Which pressure gives NiSb (NiAs type) a basal-plane Drude plasma energy of 6.928 eV, within 0.030 eV? Runs with PBEsol in the unnamed plane-wave code settle the question. Calculations are available only at the following settings: 0, 5, 10, 15 and 20 GPa.

The first run, at 0 GPa, gives 6.516 eV. Since the first run sat at the edge of the available settings and fell short, the next run uses 5 GPa from the remaining side. The result is 6.667 eV. The last two runs, joined by a straight line, meet the target at about 13.6 GPa. The run at 15 GPa, the nearest available, gives 6.941 eV. The target of 6.928 eV is thus met within the tolerance, and the search stops here.